The question was which of 12 crystals of two elements has a density of 3.875 g/cm³, to within 0.300 g/cm³. I calculated the density for one candidate at a time with LDA in VASP.

For guidance, the table below gives the known mean atomic mass of each candidate.

```
candidate         mean atomic mass (u)
SnO (Cmce)                          67
AgO (C2/c)                          62
HgTe (I-4m2)                       164
PdSn (Pnma)                        113
MgB2 (P6/mmm)                       15
LaP (CsCl type)                     85
SrBr2 (P-6m2)                       82
LiCd3 (Fm-3m)                       86
GeH (P-3m1)                         37
AlN (P6_3mc)                        20
ZnAu (CsCl type)                   131
FeGe (P2_13)                        64
```

Within crystals of two elements, earlier results point to a higher density for those with a higher mean atomic mass in most cases, so I used that as a guide. For SnO, the first candidate, the density came out as 6.770 g/cm³. With the result too high, I turned to GeH, which has a lower mean atomic mass (37 u), and obtained 3.779 g/cm³. This crystal fits the target, so no further candidates needed checking.